Using ABINIT with PBE, we go through 9 crystals of space group Cm, one at a time, to find an effective hole mass of 0.21 mₑ within 0.02 mₑ. For each candidate, the band gap is known from earlier calculations and appears below.

\begin{tabular}{lr}
\hline
candidate & band gap (eV) \\
\hline
Al2Ga2AsP3 & 1.23 \\
MgZnCd6Se5S3 & 0.83 \\
Al3GaB2P6 & 0.71 \\
Al5Ga3As7P & 1.21 \\
Al3InP4 & 1.68 \\
GaIn3P4 & 0.48 \\
Al3Ga4InN8 & 1.78 \\
Sc2AlInN4 & 1.33 \\
YAlInN3 & 1.28 \\
\hline
\end{tabular}

We let earlier results for crystals of space group Cm guide the choice. In those, the ones with a larger band gap mostly have a larger effective hole mass.

1. The search begins with Al5Ga3As7P, which gives 0.18 mₑ.
2. Too low. We move to YAlInN3, whose band gap is larger at 1.28 eV, and get 0.57 mₑ.
3. That is too high, so the next candidate should have a smaller band gap: Al2Ga2AsP3, with 1.23 eV. It gives 0.29 mₑ.

After three runs, the search ends without a match. Judging by the results so far and the rule that guided the search, the crystal we want should have a band gap between 1.21 eV and 1.23 eV, but none of the untried candidates falls in that range. The closest result came from Al5Ga3As7P, at 0.18 mₑ.